# Adjusting biaxial strain in the (001) plane to reach a set volume per atom in Ba2ZrSnO6 (Fm-3m)

This search looked for the biaxial strain in the (001) plane that brought the volume per atom of Ba2ZrSnO6 (Fm-3m) to 14.7 Å³, with a tolerance of 0.1 Å³, using PBE in VASP. Calculations could be carried out only at -1, 0, +1 and +2 %.

A first calculation was made at 0 %. The result was 14.9 Å³. Because stretching a crystal usually gives it more volume, a result that was too high indicated which side to search next. The workflow ran -1 % and obtained 14.7 Å³. The run at -1 % gave 14.7 Å³, which met the target of 14.7 Å³. The search took two runs.